Which of 9 crystals that contain magnesium has an effective electron mass of 0.380 mₑ, within 0.008 mₑ? We calculate the effective electron mass for one candidate at a time, with PBEsol+D3(BJ) in SIESTA 5.4.2. The crystal structures were relaxed beforehand with PBEsol. The minimum direct gap of every candidate is known from earlier calculations. Here they are.

```
candidate	structure	minimum direct gap (eV)
Mg2Zn3O5	Cm	1.63
MgZn6O7	R3m	0.99
MgGeO3	Pnma	2.89
Mg2Al3InO8	Cm	3.07
MgAl2C2	P-3m1	2.92
Mg4ZnSnO6	P2/m	1.41
Mg2SiSnN4	I-4	2.56
MgZnCd3Te5	R3m	0.99
MgZn5O6	R3	1.23
```

Earlier results hold a useful hint for crystals that contain magnesium. Those with a larger minimum direct gap tend to have a larger effective electron mass. So the minimum direct gap guides the search. The first candidate is MgZnCd3Te5. Its effective electron mass comes out as 0.087 mₑ. The value is below the target. Next comes MgGeO3, whose minimum direct gap is larger at 2.89 eV. The result is 0.376 mₑ. It is within the tolerance, so the search ends with this crystal.